Calculations with PET-OMat-S in UPET were performed for one candidate at a time, to identify which of 12 crystals of space group Im-3 that contain antimony has a lattice parameter a of 9.18 Å within 0.01 Å. Each candidate is listed below with its mean atomic mass, which was available before the search.

| candidate | mean atomic mass (u) |
|---|---|
| CaRu4Sb12 | 112.1 |
| CeRu4Sb12 | 118.0 |
| LaRu4Sb12 | 117.9 |
| CaCu4Sb12 | 103.3 |
| IrSb3 | 139.4 |
| NaCo4Sb12 | 101.2 |
| CaFe4Sb12 | 101.4 |
| BaFe4Sb12 | 107.2 |
| SrFe4Sb12 | 104.2 |
| EuRu4Sb12 | 118.7 |
| CoSb3 | 106.1 |
| RhSb3 | 117.0 |

The choice of candidates relied on earlier results for crystals of space group Im-3 that contain antimony, in which the lattice parameter a is mostly larger where the mean atomic mass is higher. The calculation for BaFe4Sb12, taken first, yields 9.23 Å. To lower the result, a candidate with a lower mean atomic mass was selected: CaCu4Sb12, with 103.3 u. It gives 9.54 Å. Contrary to the expected trend, the result for CaCu4Sb12 is further from the target. The mean atomic mass is therefore not all that counts. Further candidates were calculated. To lower the result, a candidate with a lower mean atomic mass was selected: NaCo4Sb12, with 101.2 u. It gives 9.17 Å. The result matches the target of 9.18 Å within the tolerance, so this is the crystal sought.